This record covers a search among 14 crystals that contain caesium for an effective electron mass of 0.258 mₑ within 0.020 mₑ. The effective electron mass of each candidate was calculated individually, using PBEsol in FLEUR. From earlier calculations, the minimum direct gap was available for every candidate:

```
candidate,minimum direct gap (eV)
CsAu3S2 (P-3m1),1.911
CsKCdSe2 (P-4m2),1.183
Cs2YAgCl6 (Fm-3m),4.041
CsKMgSe2 (P-4m2),1.762
CsPbI2Cl (Pmmm),2.280
CsPbBr3 (cubic perovskite),1.428
Cs2SnPbCl6 (P4/m),1.315
CsAu3O2 (P-3m1),1.742
Cs2BrCl (P4/mmm),4.705
Cs2InAgCl6 (Fm-3m),0.784
CsInS2 (R-3m),1.966
CsRbICl (P4mm),4.107
CsLiS (P6_3/mmc),2.336
CsPbI3 (cubic perovskite),1.187
```

For crystals that contain caesium, earlier results indicated that the effective electron mass was mostly larger where the minimum direct gap was larger. The search made use of this.

The search started with CsAu3O2, which gave 0.760 mₑ.

With the result too high, the search moved to a smaller minimum direct gap: Cs2InAgCl6 (0.784 eV), which gave 0.259 mₑ.

This crystal satisfied the criterion, and the search was closed.